Calculations with r2SCAN in the unnamed plane-wave code were run one candidate at a time to find which of 13 crystals that contain chromium gives a maximum atomic spin moment of 2.059 μB within 0.050 μB.

The volume per atom of each candidate was already known from earlier calculations and is listed below.

| candidate | structure | volume per atom (Å³) |
|---|---|---|
| CrPdPt3 | Cm | 14.95 |
| KLaCr2O6 | P4/mmm | 11.17 |
| ZrHfCrN3 | P3m1 | 10.84 |
| Cr2Pd5Pt | I4/mmm | 14.72 |
| TiCrO3 | R3c | 10.07 |
| Ti3CrAlN5 | Cm | 9.14 |
| NaCrS2 | R-3m | 17.86 |
| CrAg2O2 | P-3m1 | 13.02 |
| CrWSbO | P4/nmm | 19.39 |
| TaCrMoC3 | P3m1 | 10.21 |
| Na3CrCl6 | P-31c | 24.10 |
| ScCrO3 | R3c | 10.51 |
| CrAgO2 | C2/m | 11.89 |

The candidates were ordered using a trend found in earlier results for crystals that contain chromium: those with a larger volume per atom mostly had a larger maximum atomic spin moment.

The first candidate was ScCrO3, with a maximum atomic spin moment of 2.486 μB. Too high. The next candidate, Ti3CrAlN5, had a smaller volume per atom (9.14 Å³) and gave 2.062 μB. The requirement was met, and no further crystals were examined.